## Selecting one of the crystals that contain aluminium by density

Among 10 crystals that contain aluminium, one is sought whose density equals 4.8 g/cm³ to within 0.2 g/cm³. Calculations with PBEsol in VASP 6.6.1 are made for a single candidate at a time. The candidates, with their previously known mean atomic masses, are these:

```
candidate           mean atomic mass (u)
Al2Co2CuPt (P-4m2)                    72
Al4CuPt (P4/mmm)                      61
Al2B2AsN3 (Amm2)                      24
AlInFe2Co4 (R-3m)                     61
Al2Ni2Cu3Pt3 (Pm)                     95
Al2InN3 (Cmc2_1)                      35
Zn3Al2Ge3N8 (Cmm2)                    36
AlGa2BN4 (P-42m)                      29
HfAlTlBi2 (P-4m2)                    166
MgAlGa3CdSe8 (R3m)                    72
```

The choice is guided by earlier results for crystals that contain aluminium, in which a higher mean atomic mass usually accompanies a higher density.

The first candidate is AlInFe2Co4, whose density comes out at 8.5 g/cm³.

This is too high, so a crystal with a lower mean atomic mass comes next: Al2B2AsN3, whose mean atomic mass is 24 u. It gives 3.3 g/cm³.

Drawing a straight line through the two latest results gives a mean atomic mass of about 35 u. Al2InN3, with 35 u, is the nearest of those remaining and gives 4.9 g/cm³.

The result is within tolerance of the target, which identifies this as the crystal sought.